Out of 15 crystals that contain hafnium, the aim was to find one with a band gap of 3.45 eV, allowing 0.20 eV. Candidates were calculated one after another with LDA in VASP 6.6.1.

Earlier calculations had given the mean nearest-neighbour distance for every candidate. These values are collected in the following table.

| candidate | mean nearest-neighbour distance (Å) |
|---|---|
| HfTiO4 (P2_1/c) | 1.95 |
| HfS2 (P4_2/nmc) | 2.50 |
| HfZn6W (P4/mmm) | 2.69 |
| HfSiGeSnO8 (I-4m2) | 1.75 |
| CaLa2HfO6 (P2_1/c) | 2.14 |
| CaHfO3 (Pnma) | 2.10 |
| Hf3TaC4 (Pm-3m) | 2.27 |
| Hf3Ta2Ga3 (P6_3/mcm) | 2.69 |
| Ba2HfTaO6 (Fm-3m) | 2.19 |
| HfGeSn2O8 (Cmm2) | 1.96 |
| Hf2Ti2C3N (R3m) | 2.18 |
| ScHf2NbO8 (Cmm2) | 2.00 |
| Mg2HfPbO6 (Amm2) | 1.96 |
| Zr2HfO6 (Immm) | 2.16 |
| Sr2HfTiO6 (P4mm) | 2.07 |

The choice was guided by earlier results for crystals that contain hafnium: among them, a larger mean nearest-neighbour distance mostly came with a smaller band gap. A first run was made for HfZn6W, giving 0.00 eV. Since the value was below the target, the search moved to a smaller mean nearest-neighbour distance with CaHfO3, at 2.10 Å, which gave 4.46 eV. Since the last result was too high, a candidate with a larger mean nearest-neighbour distance was taken. For Hf3TaC4 (2.27 Å), 0.00 eV was obtained. A straight line through the last two results put the target at a mean nearest-neighbour distance of about 2.14 Å. Of the remaining candidates, CaLa2HfO6 came nearest, at 2.14 Å, and gave 4.38 eV. According to a straight line through the two latest points, the target corresponded to a mean nearest-neighbour distance near 2.17 Å. We chose Zr2HfO6, whose mean nearest-neighbour distance of 2.16 Å came closest, and obtained 3.39 eV. This crystal fell within the tolerance, so the search was complete after five runs.